The biaxial strain in the (001) plane is varied until the volume per atom of MnCoNi6 (P4/mmm), calculated with MEAM in LAMMPS 22 Jul 2025, lies within 0.01 Å³ of 11.20 Å³. Calculations are available only at -1.6, -0.8, 0, +0.8 and +1.6 %.

A first run at 0 % yields 11.14 Å³.

+1.6 % comes next and gives 11.28 Å³. It was chosen because the value so far is too low and stretching a crystal usually gives it more volume.

Through the last two results, a straight line meets the target at about +0.69 %, so the next run is at +0.8 %. It gives 11.21 Å³.

The search therefore ends, since the result is within the tolerance.